We have 10 crystals of space group P-3m1. We want one whose effective hole mass is 0.34 mₑ, give or take 0.05 mₑ. The effective hole mass comes from PBE calculations in GPAW, one crystal after another. Each candidate's minimum direct gap has been calculated before. The values are listed below.

\begin{tabular}{lr}
\hline
candidate & minimum direct gap (eV) \\
\hline
RbAgI2 & 2.2 \\
CsInI2 & 2.6 \\
Rb3I2Br & 3.7 \\
K3I2Br & 3.8 \\
Ba2MgBr6 & 3.3 \\
BaSrMg4Sb4 & 1.4 \\
Na3ICl2 & 3.0 \\
KAuBr2 & 1.0 \\
Ba3Zr2SnO9 & 4.0 \\
BaSrMg4P4 & 1.7 \\
\hline
\end{tabular}

In crystals of space group P-3m1, minimum direct gap and effective hole mass mostly rise together: a larger minimum direct gap goes with a larger effective hole mass. Earlier results show this, and we use it here.

For Na3ICl2, the first candidate, the effective hole mass is 0.78 mₑ.

Since the result is too high, we choose a crystal with a smaller minimum direct gap. This is CsInI2, at 2.6 eV. Its result is 1.28 mₑ.

The result for CsInI2 moved away from the target. This goes against the rule of thumb. So minimum direct gap is not all that counts. The search goes on. Since the result is too high, we choose a crystal with a smaller minimum direct gap. This is BaSrMg4Sb4, at 1.4 eV. Its result is 0.23 mₑ.

From a straight line through the two most recent points, a minimum direct gap of about 1.5 eV is expected to meet the target. Among those left, BaSrMg4P4 (1.7 eV) is nearest, and its result is 0.34 mₑ.

This is the crystal we wanted. It took four runs.